For W2Mo2Te5S3 (Pm), the biaxial strain in the (001) plane is to be found at which the mean nearest-neighbour distance comes to 2.588 Å, with a tolerance of 0.001 Å. The runs are done with rev-vdW-DF2 in VASP. Only the settings -3.6, -2.4, -1.2 and 0 % can be used for the runs.

A first run at 0 % gives 2.602 Å. It is known that stretching a crystal usually moves its atoms apart. With the current value too high, the search was therefore moved to -1.2 %, which gave 2.595 Å.

A straight line through the last two runs reaches the target at about -2.4 %. The nearest available setting, -2.4 %, gives 2.588 Å. The target of 2.588 Å is reached within the tolerance. No further settings were tried.

All runs described above are listed in the table below, in the order in which they were carried out.

```
strain (%)  mean nearest-neighbour distance (Å)
0                                         2.602
-1.2                                      2.595
-2.4                                      2.588
```